Here is a search problem. For Al2CuAgSe4 (I-4), at which biaxial strain in the (001) plane does the strain normal to the plane come to 2.659 % within 0.300 %? The runs use MACE-MPA-0+D3(BJ) in MACE. The available settings are limited to -2, -1, +1 and +2 %.

We start at +2 %. The result is -3.038 %.

With the result too low, we use a piece of physics: a crystal that is stretched in a plane usually gets thinner across it. That puts the next setting at +1 %, and the calculation gives -1.522 %.

The last two runs define a straight line that meets the target at around -1.8 %. At -2 %, the closest setting, we get 2.864 %.

That is within the tolerance of the target, so no further runs are needed.

All of the runs so far are collected in the following table, listed in the order they were made.

| strain (%) | normal strain (%) |
|---|---|
| 2 | -3.038 |
| 1 | -1.522 |
| -2 | 2.864 |